For NbMoTeSe3 (P3m1), the biaxial strain in the (0001) plane giving a mean nearest-neighbour distance of 2.654 Å, within 0.001 Å, is located through optB88-vdW calculations in SIESTA. Permitted settings for the runs are -1, 0, +1 and +2 %. Intermediate values are not available.

The first run, at 0 %, gives 2.639 Å. The current value is too low, and stretching a crystal usually moves its atoms apart. The search therefore moves to +2 %. The result there is 2.654 Å. This is close enough to 2.654 Å. The search is complete.